Here we want to know what biaxial strain in its plane brings the maximum zone-centre phonon frequency without LO shift of NbSe2 (single layer) to 256.53 cm⁻¹, within a tolerance of 1.00 cm⁻¹. Each step is a calculation with PBE using GPAW. You cannot pick any value you like here. Runs are possible at 0, +1.2, +2.4 and +3.6 %, and at no other settings.

At +2.4 %, the first run comes out at 266.19 cm⁻¹.

That is too high. With only one run, we do not yet know which way to go, so a second run is made at +3.6 %. It gives 256.71 cm⁻¹. Since this lies within the tolerance, no further runs are needed.